# Finding a crystal with the wanted volume per atom among crystals that contain sulfur

I looked for a crystal among 16 crystals that contain sulfur with a volume per atom of 29.92 Å³, give or take 0.60 Å³. Each candidate was calculated in turn with r2SCAN in GPAW.

For each candidate the mean atomic mass is already known and given here.

<table>
<tr><th>candidate</th><th>mean atomic mass (u)</th></tr>
<tr><td>Cu3S2 (P4mm)</td><td>51.0</td></tr>
<tr><td>GeSb2S4 (I-4m2)</td><td>63.5</td></tr>
<tr><td>Al4TeS3 (Pm-3m)</td><td>41.5</td></tr>
<tr><td>Cd3Te2S (P31m)</td><td>104.1</td></tr>
<tr><td>Ni4Sb3S5 (R3)</td><td>63.4</td></tr>
<tr><td>K2Hg3Ge2S8 (C2)</td><td>72.1</td></tr>
<tr><td>K2BaS2 (P-3m1)</td><td>55.9</td></tr>
<tr><td>Ta2S5 (C2/m)</td><td>74.6</td></tr>
<tr><td>Ti5Se3S (Cm)</td><td>56.5</td></tr>
<tr><td>NbSnS2 (P6_3/mmc)</td><td>68.9</td></tr>
<tr><td>MgAl2S4 (spinel)</td><td>29.5</td></tr>
<tr><td>NaSbS2 (C2/m)</td><td>52.2</td></tr>
<tr><td>LiScS2 (R-3m)</td><td>29.0</td></tr>
<tr><td>Na3BS3 (C2/c)</td><td>25.1</td></tr>
<tr><td>Ba2Na2CS (P-6m2)</td><td>60.8</td></tr>
<tr><td>Cu3PS4 (P-43m)</td><td>43.7</td></tr>
</table>

Among crystals that contain sulfur, a higher mean atomic mass has mostly gone with a larger volume per atom in earlier results, so I let that guide which candidate to try.

1. For GeSb2S4, the first one I calculated, the volume per atom is 22.95 Å³.
2. Too low. I moved to Ta2S5, whose mean atomic mass is higher at 74.6 u, and got 29.95 Å³.

That matches the target of 29.92 Å³ within the tolerance, so this crystal is the one, found after two runs.